Matching a wanted volume per atom within crystals that contain indium

The aim is to find, among 10 crystals that contain indium, one with a volume per atom of 11.49 Å³ to within 0.80 Å³. Each candidate is calculated in turn with SevenNet-l3i5+D3(BJ) in SevenNet 0.13.0. The known mean atomic mass of all candidates is listed in the following table.

| candidate | mean atomic mass (u) |
|---|---|
| YAl2InO6 (R3) | 35 |
| YIn3N4 (C2/m) | 61 |
| Sc2InN3 (P3m1) | 41 |
| YAl2Ga2InN6 (C2) | 40 |
| Ga3InS4 (P3m1) | 57 |
| Al4GaIn3N8 (Cm) | 40 |
| AlIn3Sb4 (Cm) | 107 |
| In2SbAs (P-4m2) | 107 |
| In2O3 (Pbcn) | 56 |
| ScAl2InO6 (P-3m1) | 31 |

Earlier results for crystals that contain indium show that those with a higher mean atomic mass mostly have a larger volume per atom. This guides the choice of candidates. Starting with YIn3N4, we obtain 13.19 Å³. To bring the value down, the next candidate has a lower mean atomic mass. This is In2O3 at 56 u, giving 12.62 Å³. The straight line through the last two results reaches the target at a mean atomic mass of about 46 u. Next is Sc2InN3, whose mean atomic mass of 41 u is nearest, and the result is 14.79 Å³. Sc2InN3 did not follow the expected trend: its result lies further from the target. Other factors besides the mean atomic mass matter, and the search continues. To bring the value down, the next candidate has a lower mean atomic mass. This is ScAl2InO6 at 31 u, giving 10.72 Å³. That meets the target of 11.49 Å³ within the tolerance. The search ends here, after four runs.